Target: a band gap of 5.72 eV, with a tolerance of 0.20 eV, from a pool of 12 crystals of space group R-3m. We calculate candidates one by one with HSE06 in VASP. Structure relaxation was done first, with PBEsol, and the values here build on those structures.

For all candidates the mean atomic mass is known in advance:

| candidate | mean atomic mass (u) |
|---|---|
| MgZnSe2 | 61.9 |
| Ge2SeS | 64.1 |
| Y2Al3In3N8 | 44.7 |
| KNaI2 | 79.0 |
| Mg3ZnSi2O8 | 23.0 |
| As | 74.9 |
| CdCN2 | 38.1 |
| Ge3Sn3N8 | 49.0 |
| YAlIn2N4 | 50.2 |
| GaAgO2 | 52.4 |
| CuScO2 | 35.1 |
| Pb5Te4Se | 162.5 |

For crystals of space group R-3m, earlier results point to a pattern: when the mean atomic mass is higher, the band gap is mostly smaller. We choose candidates with that in mind.

1. We start with GaAgO2: 2.06 eV.
2. Below the target, so a lower mean atomic mass is next: Mg3ZnSi2O8 with 23.0 u. Result: 5.61 eV.

That matches the target 5.72 eV within the tolerance, so this is the crystal we wanted.